### Searching crystals of space group Cmcm for a given effective electron mass

Of 13 crystals of space group Cmcm, one is sought whose effective electron mass is 0.45 mₑ, within 0.02 mₑ. Runs use PBE in Quantum ESPRESSO, one candidate after another.

Values of band gap for the candidates come from earlier calculations and are given below.

| candidate | band gap (eV) |
|---|---|
| CuBF4 | 2.0 |
| La2PbO4 | 2.7 |
| NaHO | 2.8 |
| K2CuAs | 1.1 |
| SrCuBiSe3 | 1.1 |
| Li4SiO4 | 5.4 |
| BiAsO4 | 1.9 |
| MgHf2O5 | 4.9 |
| RbAu2Br3 | 1.4 |
| KAu2Br3 | 2.4 |
| K2AgBi | 0.7 |
| NaBF4 | 7.8 |
| Y3ReO8 | 1.9 |

Earlier results for crystals of space group Cmcm show that those with a larger band gap mostly have a larger effective electron mass. This guides the choice here, though the rule is drawn from crystals of space group Cmcm only. The search starts with K2AgBi, whose effective electron mass comes out at 0.16 mₑ. Too low. The next candidate should have a larger band gap, so CuBF4 (2.0 eV) is tried. It gives 0.78 mₑ. Joining the last two points with a straight line gives a band gap near 1.3 eV. RbAu2Br3, with 1.4 eV, is nearest among the rest and gives 0.45 mₑ. The crystal matches the target of 0.45 mₑ, so no further crystals need checking.